### Tuning the minimum optical phonon frequency of TaN (NiAs type) by biaxial strain in the (0001) plane

The question is which biaxial strain in the (0001) plane brings the minimum optical phonon frequency of TaN (NiAs type) to 155.0 cm⁻¹, within 0.6 cm⁻¹. Each run uses r2SCAN in VASP 6.6.1. Available settings for runs: -4.5, -3, -1.5 and 0 %, and none in between.

A first calculation at 0 % yields 143.5 cm⁻¹. The first run used the extreme setting and gave a value that is too low, so only settings on one side remain. The next is -1.5 %, which gives 147.7 cm⁻¹.

A linear estimate from the last two runs puts the target near -4.1 %. The closest setting, -4.5 %, yields 154.9 cm⁻¹. That is close enough to 155.0 cm⁻¹, within tolerance, so no further run is made.